Search for CaF2 (fluorite): at what share of Ca replaced by Mg is the density equal to 3.40 g/cm³, within 0.02 g/cm³? Each run is an r2SCAN calculation in VASP. Runs are available only at 0, 25, 50, 75 and 100 %.

First run: 100 %, giving 3.51 g/cm³.

The first run used the setting at the end of the range, and its value was too high. Only settings on one side remain. The next run uses 75 % and gives 3.40 g/cm³. This meets the target of 3.40 g/cm³. No further runs.